The task is to find the biaxial strain in the (001) plane at which MgZnO2 (Pm) has a density of 4.21 g/cm³, to within 0.01 g/cm³, using calculations with PBE in VASP. Only -2.25, -1.5, -0.75 and 0 % are available as settings for the runs, and any answer must be chosen from among them.

As a starting point we take 0 %, and the result is 4.11 g/cm³.

Since the value is too low and stretching a crystal usually lowers its density, there is no need to test settings on the other side. The next run, at −1.5 %, produces 4.18 g/cm³.

A linear estimate from the last two runs puts the target at roughly −2.14 %. The nearest setting available is −2.25 %, which gives 4.21 g/cm³.

That is close enough to the target of 4.21 g/cm³, and the search stops after three runs.